For AlIr (CsCl type), we want the biaxial strain in the (001) plane that gives a Drude plasma energy of 4.369 eV within 0.008 eV. Calculations with r2SCAN in the unnamed plane-wave code settle this. The set of possible settings is limited to -1.5, -1, -0.5 and 0 %.

At 0 %, the first result is 4.350 eV. Starting from an extreme setting gave a value that is too low. That leaves settings on one side only, and the next run, with −0.5 %, gives 4.351 eV. The last step went the right way but not far enough, so we go further, to −1 %. It gives 4.370 eV. That is within the tolerance, which ends the search after three runs. By interpolation, the setting for exactly 4.369 eV is about −0.974 %.